The question addressed was at what strain along [110] under uniaxial stress the transverse strain of MgAlHC (P4/mmm) would be −0.195 %, with a tolerance of 0.050 %. It was answered by a series of PBEsol calculations in VASP 6.6.1. The calculations were restricted to -1.5, -0.75, +0.75 and +1.5 %, and no other settings were available.

The initial setting was −0.75 %, for which 0.234 % was obtained. The current value was too high, and because a crystal that is stretched in one direction usually shrinks across it, the search turned to the side this implied. At +0.75 % the result was −0.226 %. This value satisfied the tolerance set for the target, and the search finished after two runs in total. Interpolating between the runs, the setting for precisely −0.195 % was estimated at about +0.649 %.